Using r2SCAN in VASP, we calculate the density of states near the Fermi level of 11 crystals that contain ruthenium one after the other until one of them comes within 0.04 states/eV per atom of 1.21 states/eV per atom. All structures used here were first relaxed with PBE. The mean atomic mass is known beforehand for all candidates and is given in the following table.

```
candidate   structure  mean atomic mass (u)
CoRuSi2        P4/mmm                 54.04
AlRuW            P3m1                103.96
Ni3RuSi3Ge         Pm                 54.25
Ba2TaRuO6       Fm-3m                 65.27
FeRuBi2O6        C2/m                 67.09
Ba2Ru2N3F3       Fmm2                 57.58
Sr2HfRuO6        C2/m                 55.08
NiRhRu           P3m1                 87.56
BaRu2As2       I4/mmm                 97.86
NiPtRu2          P4mm                113.98
La2TiRuO6      P4/mmm                 52.28
```

Earlier results for crystals that contain ruthenium show that those with a higher mean atomic mass mostly also have a higher density of states near the Fermi level. We used this to guide the choice of candidates.

For Ba2Ru2N3F3, the first candidate, the calculated density of states near the Fermi level is 0.16 states/eV per atom.

Since the value is too low, the next choice is NiPtRu2, with a higher mean atomic mass of 113.98 u. Its result is 1.20 states/eV per atom.

This is within the tolerance of the target value, so this crystal is the one we wanted and no further candidates need to be checked.